This search looks for the pressure that brings the mean nearest-neighbour distance of InCuC2O6 (R-3) to 1.477 Å. A deviation of up to 0.001 Å is accepted. All runs use PET-OMat-S in UPET. Calculations could be carried out at 0, 1.5, 3 and 4.5 GPa and at no other settings.

A first calculation at 0 GPa returns 1.489 Å. The result so far is too high. It is known that pressure usually brings the atoms closer together. The next run therefore uses 3 GPa. It gives 1.481 Å. A linear estimate from the last two points puts the target near 4.5 GPa. We run at 4.5 GPa, the closest setting available. The result is 1.477 Å. This value meets the target of 1.477 Å within the tolerance. The search is complete.